The following question is considered: at which biaxial strain in its plane is a band gap of 0.941 eV obtained for Sn3Se4S2 (single layer), within 0.005 eV? It is answered by calculations with PBE in FLEUR MaX-R8.1. The crystal structures had been relaxed beforehand with PBEsol. The settings open to calculation are restricted to -0.8, 0, +0.8 and +1.6 %.

A first calculation is made at 0 %, giving 0.880 eV. The result lies below the target, and one run does not indicate the direction of change. A second run is therefore made at -0.8 %, giving 0.847 eV. From a straight line through the two most recent results, the target is expected at about +1.48 %. At +1.6 %, the closest setting available, 0.939 eV is obtained. This value lies within the tolerance of the target, so the search is concluded after three runs.